At which strain along [110] under uniaxial stress does the transverse strain of SiO2 (rutile) attain 0.17 %, within a tolerance of 0.03 %? This question is addressed by non-SCC DFTB calculations in DFTB+. The set of settings at which runs were possible comprises -2, -1, +1 and +2 % and no others.

We begin at +2 %, which gives −0.33 %. The value obtained so far is too low. Since a crystal that is stretched in one direction usually shrinks across it, the next run used −1 %, which gave 0.17 %. This value lies within the tolerance, and the search therefore ends after two runs.